### Finding the pressure that gives H5C9SClO (P-1) the wanted lattice parameter b

We look for the pressure that gives H5C9SClO (P-1) a lattice parameter b of 8.363 Å, within 0.030 Å, using r2SCAN+D3(BJ) calculations in the unnamed code. Keep in mind that calculations are possible at 0, 2, 4 and 8 GPa only.

The first run, at 8 GPa, gives 8.189 Å. So far the result is too low, and it is known that pressure usually shortens the lattice parameters. The search therefore continues with 4 GPa and obtains 8.365 Å. The target of 8.363 Å is now met within the tolerance, and the search is complete. Between the runs, an interpolation puts the exact value of 8.363 Å at about 4.05 GPa.